Which of the crystals of space group Fm-3m has the wanted density

Out of 10 crystals of space group Fm-3m, I wanted one whose density came to 2.95 g/cm³ within 0.20 g/cm³. I ran LDA calculations in GPAW 26.7.0, one candidate after another. Here is the mean atomic mass for each candidate, which was known beforehand.

```json
[
  {"candidate": "W3Mo", "mean atomic mass (u)": 161.87},
  {"candidate": "Ba2SbPS6", "mean atomic mass (u)": 61.98},
  {"candidate": "Cs2AgBiF6", "mean atomic mass (u)": 69.67},
  {"candidate": "NaLaZr2O6", "mean atomic mass (u)": 44.03},
  {"candidate": "Li3Mg", "mean atomic mass (u)": 11.28},
  {"candidate": "Cs2AgBiCl6", "mean atomic mass (u)": 79.54},
  {"candidate": "Ca2FeH6", "mean atomic mass (u)": 15.78},
  {"candidate": "Cs2AgBiBr6", "mean atomic mass (u)": 106.21},
  {"candidate": "Cs2TlNiF6", "mean atomic mass (u)": 64.29},
  {"candidate": "NaLaHf2O6", "mean atomic mass (u)": 61.49}
]
```

I relied on a trend seen in earlier results for crystals of space group Fm-3m: a higher mean atomic mass mostly came with a higher density.

First I calculated NaLaZr2O6. Its density was 5.48 g/cm³.

Since the value was too high, I went for Ca2FeH6, with a lower mean atomic mass of 15.78 u. It came out at 2.93 g/cm³.

With this crystal inside the tolerance, the search was complete after two runs.